Aim: find the pressure at which CaO (rock salt) has a transverse speed of sound of 4.93 km/s (tolerance 0.01 km/s). Method: PBEsol, run in Quantum ESPRESSO. We are restricted to 0, 4, 8, 12 and 16 GPa. Any other setting cannot be run.

Began at 0 GPa and got 4.83 km/s. A value below the target at the end of the range leaves only one direction open. The run with 8 GPa comes next and gives 5.01 km/s. The last two runs, joined by a straight line, meet the target at roughly 4.4 GPa. Using 4 GPa, the nearest available, gives 4.93 km/s. Inside the tolerance, so search finished. Total: three runs.

All runs described above are listed below in the order in which they were made.

| pressure (GPa) | transverse speed of sound (km/s) |
|---|---|
| 0 | 4.83 |
| 8 | 5.01 |
| 4 | 4.93 |